### Matching a set Debye temperature within crystals with the rock-salt structure

One candidate at a time, the Debye temperature of 14 crystals with the rock-salt structure is calculated with PET-MAD-S 1.6 in UPET 0.3.1 until one comes to 1276.0 K, within 40.0 K.

The mean atomic mass of each candidate is already known and is listed below.

| candidate | mean atomic mass (u) |
|---|---|
| GaSb | 95.74 |
| NaF | 20.99 |
| MgS | 28.18 |
| GaSe | 74.35 |
| WC | 97.93 |
| ZrGe | 81.93 |
| LiH | 3.97 |
| LaSb | 130.34 |
| LuS | 103.52 |
| GeSe | 75.80 |
| SiC | 20.05 |
| InTe | 121.21 |
| ScN | 29.48 |
| TiC | 29.94 |

In earlier results for crystals with the rock-salt structure, the Debye temperature is mostly lower when the mean atomic mass is higher. This is used to choose the next candidate.

For LaSb, the first candidate, the Debye temperature comes out as 221.9 K.

The value is below the target, so SiC comes next. Its mean atomic mass, 20.05 u, is lower, and its result is 1273.7 K.

This is the crystal that was looked for, after two runs.